Which of 10 crystals that contain indium has a Debye temperature of 240.3 K, within 9.0 K? To answer this, candidates are calculated one after another with r2SCAN in the unnamed plane-wave code. The mean atomic mass is already known for each candidate and is listed in the table below.

| candidate | structure | mean atomic mass (u) |
|---|---|---|
| Ca2In2O5 | Pmm2 | 43.31 |
| GaIn5SbAs5 | P3m1 | 95.02 |
| InN | zinc blende | 64.41 |
| AlGa2InO6 | P-3m1 | 37.72 |
| ScIn5N6 | P31m | 58.59 |
| Sc2AlIn3N6 | Cm | 45.45 |
| MgGaInTe4 | I-4 | 102.75 |
| GaInAs2 | R3m | 83.60 |
| In6Sb3As2P | P3m1 | 102.92 |
| In6SbAs4P | Cm | 95.11 |

The next candidate was chosen using a trend from earlier results for crystals that contain indium: a higher mean atomic mass mostly goes with a lower Debye temperature.

Ca2In2O5 is calculated first, with a result of 362.7 K.

The value lies above the target. The next candidate, InN, has a higher mean atomic mass of 64.41 u and gives 376.7 K.

The result of InN goes against the rule of thumb and lies further from the target, so the mean atomic mass does not explain everything. The search continues. Since the value is too high, the next candidate is GaIn5SbAs5, with a higher mean atomic mass of 95.02 u. Its result is 241.2 K.

The search stopped here, since this crystal gives the required value within the tolerance.